The task is to find the biaxial strain in the (0001) plane at which Co2Cu (CdI2 type) has a volume per atom of 10.910 Å³, to within 0.040 Å³. The calculations use PET-OMat-S in UPET 0.3.1. Only the following settings are available for runs: -1.5, 0, +1.5 and +3 %.

We begin at 0 % and obtain 11.170 Å³.
At this stage the value is too high. Physics helps with the next step: stretching a crystal usually gives it more volume. We therefore choose −1.5 %, which gives 10.931 Å³.
That is within the tolerance, and the search is complete.